**Selection of crystals of two elements by density**

The search seeks, among 10 crystals of two elements, one with a density of 4.392 g/cm³ to within 0.300 g/cm³, calculating each candidate in turn with LDA in VASP.

Each candidate's mean atomic mass, known in advance, is given below.

```
candidate             mean atomic mass (u)
TiSi16 (P1)                          29.25
Mg2Sn (antifluorite)                 55.77
PtS2 (CdI2 type)                     86.40
AlPt3 (Cu3Au type)                  153.06
CuCl (wurtzite)                      49.50
YbSn (P4/mmm)                       145.88
RhTe (NiAs type)                    115.25
LiZn (Fd-3m)                         36.16
LiF (P6_3/mmc)                       12.97
CsTl (CsCl type)                    168.64
```

Among crystals of two elements, a higher mean atomic mass has mostly gone with a higher density in earlier results. The choice of candidates follows this rule.

Starting with TiSi16, the result is 2.578 g/cm³. To raise the result, CuCl, with a higher mean atomic mass of 49.50 u, is calculated next: 4.644 g/cm³. This crystal is therefore the one sought, and the search ends.